Which of 12 crystals of space group Pm has a mean nearest-neighbour distance of 1.816 Å, within 0.030 Å? The mean nearest-neighbour distance is calculated with PBEsol in VASP 6.6.1, one candidate at a time.

The mean atomic mass is already known for each candidate and is listed below.

| candidate | mean atomic mass (u) |
|---|---|
| Hf2TiNiSi8 | 57.4 |
| V3Ga3N8 | 33.9 |
| TiSi2SnO8 | 29.2 |
| Ag6AsPSe8 | 86.6 |
| ScAl3Ga4N8 | 32.3 |
| Si2Sn | 58.3 |
| Si8Ge3C | 37.9 |
| Mg3Cd5Hg2Se8S2 | 86.6 |
| CoNiPt2Ge4 | 99.8 |
| AlGa5P6 | 46.8 |
| ZrHf3Nb2C3N3 | 74.2 |
| Ge11Sn5 | 87.0 |

Earlier results for crystals of space group Pm show that those with a higher mean atomic mass mostly have a larger mean nearest-neighbour distance. This guides the choice of candidates.

First, CoNiPt2Ge4 is calculated, giving 2.378 Å.

The value lies above the target. The next candidate has a lower mean atomic mass: AlGa5P6, at 46.8 u, which gives 2.355 Å.

Since the result is too high, TiSi2SnO8 is chosen next for its lower mean atomic mass of 29.2 u. The result is 1.845 Å.

This lies within the tolerance of the target, and the crystal is the one looked for. The search ends after three runs.